### Search among crystals that contain caesium for a crystal with a specified maximum zone-centre phonon frequency without LO shift

From 10 crystals that contain caesium, a crystal with a maximum zone-centre phonon frequency without LO shift of 371.8 cm⁻¹, within 8.0 cm⁻¹, was sought. Each candidate was calculated individually with PET-MAD-S 1.6+D3(BJ) in UPET. The volume per atom of each candidate, known from earlier calculations, is listed below.

```json
[
  {"candidate": "Cs2HgTe2", "structure": "Pbam", "volume per atom (Å³)": 47.5},
  {"candidate": "CsNa2CuS2", "structure": "P4mm", "volume per atom (Å³)": 27.4},
  {"candidate": "CsK2P", "structure": "Heusler", "volume per atom (Å³)": 32.4},
  {"candidate": "CsPbI3", "structure": "cubic perovskite", "volume per atom (Å³)": 50.0},
  {"candidate": "Cs2Ba2Br3Cl3", "structure": "Pmm2", "volume per atom (Å³)": 44.9},
  {"candidate": "CsNa2CuSe2", "structure": "P4mm", "volume per atom (Å³)": 30.0},
  {"candidate": "CsNa2CuTe2", "structure": "P4mm", "volume per atom (Å³)": 35.5},
  {"candidate": "Cs2CdCl2F2", "structure": "P4/mmm", "volume per atom (Å³)": 27.5},
  {"candidate": "CsCaCl3", "structure": "cubic perovskite", "volume per atom (Å³)": 31.0},
  {"candidate": "Cs2PdCl6", "structure": "Fm-3m", "volume per atom (Å³)": 29.2}
]
```

The choice was guided by earlier results for crystals that contain caesium, in which a larger volume per atom mostly went with a lower maximum zone-centre phonon frequency without LO shift.

For Cs2Ba2Br3Cl3, the first crystal calculated, the result was 233.6 cm⁻¹. The next candidate, CsCaCl3, was chosen for its smaller volume per atom of 31.0 Å³, because the previous value was too low. It gave 283.8 cm⁻¹. The result was too low, so a crystal with a smaller volume per atom was chosen next: CsNa2CuS2, with a volume per atom of 27.4 Å³. It gave 377.1 cm⁻¹. With this result, the crystal that was looked for had been found.